### Setting the band gap of Si3SnC4 (P3m1) by adjustment of the biaxial strain in the (0001) plane

We seek the biaxial strain in the (0001) plane at which Si3SnC4 (P3m1) attains a band gap of 1.963 eV, within 0.009 eV, using GFN1-xTB calculations in tblite. Calculations are, however, available only at 0, +0.75, +1.5 and +2.25 %, so the answer must be drawn from these settings alone.

The first run, at +0.75 %, gives 1.900 eV. The result lies below the target, but one run cannot indicate the direction to move. A second run at +1.5 % gives 1.963 eV. The target of 1.963 eV is thereby met to within the tolerance, and the search stops here.